Calculations with revPBE+D3(BJ) in VASP 6.6.1 were used to find the biaxial strain in the (100) plane at which Cd2SeS (C2/m) attains a band gap of 0.39 eV, within 0.01 eV. Prior to these calculations, the structures were relaxed with PBE. No settings other than -0.75, 0, +0.75 and +1.5 % can be used in the calculations.

At 0 %, the first calculation yielded 0.28 eV. As the value was too low and the direction of change was not yet known, a second run was made at +1.5 %. It gave 0.39 eV. With this, the target was reached to within the tolerance after two runs in total.